We search 11 crystals of two elements for one with a minimum direct gap of 0.56 eV, give or take 0.10 eV, running PW91 in GPAW 26.7.0 for one candidate at a time.

The mean atomic mass is already known for every candidate:

| candidate | mean atomic mass (u) |
|---|---|
| SnO2 (P4_2/nmc) | 50.24 |
| RuAs2 (Pnnm) | 83.64 |
| InP (zinc blende) | 72.90 |
| PbSe (rock salt) | 143.09 |
| ZrSe2 (P4_2/nmc) | 83.06 |
| OsAs2 (Pnnm) | 113.36 |
| FeSe2 (Pnnm) | 71.26 |
| CdS (wurtzite) | 72.23 |
| GaP (wurtzite) | 50.35 |
| BP (zinc blende) | 20.89 |
| CaSe (rock salt) | 59.52 |

Within crystals of two elements, earlier results show that a higher mean atomic mass mostly means a smaller minimum direct gap. The search relies on this rule for these crystals only.

First candidate: FeSe2. Its minimum direct gap comes out at 0.82 eV. Above target, so a higher mean atomic mass is next: ZrSe2 (83.06 u) gives 0.54 eV. This crystal is the one the search looks for, so it stops here.